This search looks for the pressure at which the lattice parameter c of ZnIn2SnO6 (P-6m2) comes to 12.039 Å, to within 0.010 Å. PBE calculations, run in GPAW 26.7.0. Runs are possible only at 0, 1.5, 3 and 4.5 GPa.

At 0 GPa the result is 12.069 Å. Current result: too high. Because pressure usually shortens the lattice parameters, 3 GPa is the setting to try next. The run gives 11.932 Å. The target lies between the results at 0 GPa and 3 GPa. Next run at 1.5 GPa: 11.998 Å. Between 0 GPa and 1.5 GPa there is no further setting, and neither hits 12.039 Å within tolerance. Best result: 0 GPa, at 12.069 Å. Interpolating linearly between the two gives about 0.6 GPa for the target.